The strain along [001] under uniaxial stress is varied until the calculated volume per atom of InAgS2 (P-4m2) comes within 0.007 Å³ of 23.767 Å³. All runs use PBEsol in GPAW. No settings other than -3.6, -2.4, -1.2 and 0 % are accessible to calculation.

The first run, at 0 %, gives 23.812 Å³. At this stage the result was too high. It is known that stretching a crystal usually gives it more volume. Accordingly, the search moved to -2.4 %, where the calculated value was 23.725 Å³. Drawing a straight line through the two latest results gives about -1.2 % for the target. The run is made at -1.2 %, the nearest available setting, and yields 23.769 Å³. This result lies within the tolerance, and the search ended.